Which pressure gives ZrNCl (R-3m) the lattice parameter c we want

Goal: find the pressure at which the lattice parameter c of ZrNCl (R-3m) is 27.3835 Å, give or take 0.0700 Å. The calculations are done with vdW-DF-cx in SIESTA. Runs can only be done at the following settings: 0, 1.5, 3 and 4.5 GPa.

We start at 3 GPa and get 26.3712 Å. We know that pressure usually shortens the lattice parameters. With the current value too low, that points toward 0 GPa, which comes out at 27.4311 Å. With that, the result is inside the tolerance and no further runs are needed. If we interpolate between the runs, the value would be exactly 27.3835 Å at about 0.13 GPa.